Among 9 crystals of three elements, I searched for one whose effective hole mass is 0.261 mₑ to within 0.050 mₑ. Each candidate was calculated separately with RPBE in VASP. Structural relaxation was done separately, with PBE, before these runs.

I start from the minimum direct gap of the candidates, which earlier calculations have already determined. The values are listed below.

\begin{tabular}{lrr}
\hline
candidate & structure & minimum direct gap (eV) \\
\hline
Y2InN3 & I4/mmm & 0.89 \\
GaAlSb2 & Cm & 0.57 \\
NbBiO4 & I-4m2 & 1.88 \\
HfCdO3 & Cm & 2.30 \\
SiPb2O4 & I4/mmm & 2.21 \\
ScAlO3 & R3c & 4.85 \\
SiGe5N8 & R-3m & 2.11 \\
LiReO4 & Fd-3m & 4.13 \\
Cd2SeS & Cm & 0.91 \\
\hline
\end{tabular}

Among crystals of three elements, earlier results indicate that a larger minimum direct gap usually comes with a larger effective hole mass. This tells me which candidate to try.

Starting candidate: NbBiO4, result 0.796 mₑ. Since the value exceeds the target, I took Cd2SeS, whose minimum direct gap is smaller at 0.91 eV. The result was 0.286 mₑ. That matches the target of 0.261 mₑ within the tolerance, so this is the crystal I was after.